Which of 8 crystals of space group Pnma has a maximum zone-centre phonon frequency without LO shift of 669.4 cm⁻¹, within 20.0 cm⁻¹? To find out, the maximum zone-centre phonon frequency without LO shift is calculated with PBEsol in VASP for one candidate at a time.

As a starting point, the volume per atom of each candidate is taken from earlier calculations and shown in the table.

```json
[
  {"candidate": "TiPtSi", "volume per atom (Å³)": 14.5},
  {"candidate": "FeB2", "volume per atom (Å³)": 7.0},
  {"candidate": "LiScO2", "volume per atom (Å³)": 11.5},
  {"candidate": "ZrPtSi", "volume per atom (Å³)": 16.1},
  {"candidate": "ScHO2", "volume per atom (Å³)": 9.7},
  {"candidate": "KNaS", "volume per atom (Å³)": 24.6},
  {"candidate": "HfPtSi", "volume per atom (Å³)": 15.7},
  {"candidate": "HfPdSi", "volume per atom (Å³)": 15.7}
]
```

In the search that follows, one guide is the trend seen earlier for crystals of space group Pnma: where the volume per atom is larger, the maximum zone-centre phonon frequency without LO shift is mostly lower.

We begin with HfPdSi, which gives 369.0 cm⁻¹. The result lies below the target. The next candidate therefore has a smaller volume per atom, namely TiPtSi at 14.5 Å³, and gives 451.7 cm⁻¹. According to a straight line through the two most recent results, the target corresponds to a volume per atom of about 11.3 Å³. Of the crystals not yet calculated, LiScO2, with 11.5 Å³, lies nearest, and it gives 683.1 cm⁻¹. With this result inside the tolerance, the search among the crystals stops here.